Control of volume per atom in CdPbSeS (P6_3mc) by strain along [0001] under uniaxial stress

We determine, with PET-OMat-S calculations in UPET, the strain along [0001] under uniaxial stress that brings the volume per atom of CdPbSeS (P6_3mc) to 29.56 Å³ within 0.02 Å³. Calculations are available only at -2.25, -1.5, -0.75 and 0 %.

A first calculation at 0 % gives 29.83 Å³. So far the value is too high. The next setting, -1.5 %, is chosen on the side indicated by the fact that stretching a crystal usually gives it more volume, and it gives 29.57 Å³. With this result inside the tolerance, the search is complete after two runs.